**Which of the crystals of space group Pm has the wanted maximum zone-centre phonon frequency without LO shift**

Search among 13 crystals of space group Pm for a maximum zone-centre phonon frequency without LO shift of 536.1 cm⁻¹, tolerance 100.0 cm⁻¹. Each candidate run separately with LDA in VASP 6.6.1.

Below is the mean nearest-neighbour distance for every candidate, taken from earlier calculations.

| candidate | mean nearest-neighbour distance (Å) |
|---|---|
| Al2InBAs4 | 2.283 |
| Al2In2SbAs3 | 2.520 |
| BaSrTe2O6 | 2.033 |
| Si5GeSn2 | 2.414 |
| KNaH4N2 | 1.394 |
| PdPt3Si4 | 2.413 |
| KTlH4N2 | 1.400 |
| TaSbO5 | 1.913 |
| MgCd2HgTe4 | 2.773 |
| Al2InBP4 | 2.188 |
| BaZr2PbO6 | 2.149 |
| NbMo3C2N2 | 2.164 |
| AlInBiP | 2.526 |

Among crystals of space group Pm, earlier results link a larger mean nearest-neighbour distance to a lower maximum zone-centre phonon frequency without LO shift in most cases. The choice follows this.

First candidate: PdPt3Si4. Maximum zone-centre phonon frequency without LO shift: 411.6 cm⁻¹. Too low a result points to a smaller mean nearest-neighbour distance, and Al2InBAs4, at 2.283 Å, is calculated next, yielding 576.3 cm⁻¹. This crystal is the one we wanted. Search done after two runs.